We look for the share of In replaced by Ga that gives InN (zinc blende) a transverse speed of sound of 3.925 km/s, to within 0.060 km/s, using SevenNet-l3i5 in SevenNet 0.13.0. We can run the calculations only at 0, 25, 50, 75 and 100 %.

We begin with 25 %, which yields 2.935 km/s. That is too low, and one run does not show which way to go. A second run at 0 % gives 2.645 km/s. The last change takes us further off. A run at 50 %, on the other side, yields 3.211 km/s. We continue in the same direction, to 75 %, since the last step falls short. Result: 3.523 km/s. The value moves toward the target but does not reach it, so we go further to 100 %: 3.888 km/s. That is within the tolerance. The search takes five runs in total.

All runs so far appear here in order:

```
share replaced (%)  transverse speed of sound (km/s)
25                                             2.935
0                                              2.645
50                                             3.211
75                                             3.523
100                                            3.888
```